**Tuning the volume per atom of Co3Ru2Si10 (R-3m) by pressure**

At which pressure does the volume per atom of Co3Ru2Si10 (R-3m) come to 12.94 Å³, within 0.03 Å³? We answer this with r2SCAN calculations in VASP 6.6.1. Runs are available at 0, 2.5, 5, 7.5 and 10 GPa and at no other setting.

The search begins at 0 GPa, which gives 13.42 Å³. The value so far is too high. Since pressure lowers the volume per atom, the search moves to 2.5 GPa, which gives 13.26 Å³. Drawing a straight line through the last two results places the target near 7.5 GPa. We take 7.5 GPa, the nearest setting we can use, and obtain 12.95 Å³. This is within the tolerance, so the search ends.

The table below lists every run described above, in the order we carry them out.

| pressure (GPa) | volume per atom (Å³) |
|---|---|
| 0 | 13.42 |
| 2.5 | 13.26 |
| 7.5 | 12.95 |